### Setting the share of As replaced by P to reach a chosen lattice parameter c in Al3AgAs2Te2 (P-4m2)

This section looks at the lattice parameter c of Al3AgAs2Te2 (P-4m2). We look for the share of As replaced by P where it equals 12.45 Å, within 0.01 Å. All runs use HSE06 in the unnamed plane-wave code. The runs are limited to 0, 25, 50, 75 and 100 %.

At 100 %, the first run gives 12.30 Å.
The search started at one end of the range, and the result was too low. That leaves only the settings on one side. I chose 50 % for the next run. The result was 12.37 Å.
The last step helped, but it was too small. The next run is at 25 %, further on. It gives 12.41 Å.
Fitting a straight line to the last two runs, we expect the target at about 0 %. We run at 0 %, as close as we can get. The result is 12.44 Å.
This is within the tolerance of the target, so the search ends.

Here are all the runs, from first to last.

| share replaced (%) | c (Å) |
|---|---|
| 100 | 12.30 |
| 50 | 12.37 |
| 25 | 12.41 |
| 0 | 12.44 |